### Adjusting the mean nearest-neighbour distance of Al2GaAs3 (P3m1) by varying the strain along [1-100] under uniaxial stress

This section shows how the strain along [1-100] under uniaxial stress needed for a mean nearest-neighbour distance of 2.427 Å in Al2GaAs3 (P3m1) can be found by calculation. We accept a deviation of 0.001 Å and use GFN1-xTB in tblite 0.8.0. The available settings are limited to -1.6, -0.8, 0, +0.8 and +1.6 %, and the answer must be sought among these.

Our starting point is 0 %, which gives 2.429 Å. Our result is too high, and we use what is known to decide the next step. As stretching a crystal usually moves its atoms apart, the appropriate setting is -0.8 %. With it we obtain 2.426 Å. This is within the tolerance of the target, so the search ends here after two runs.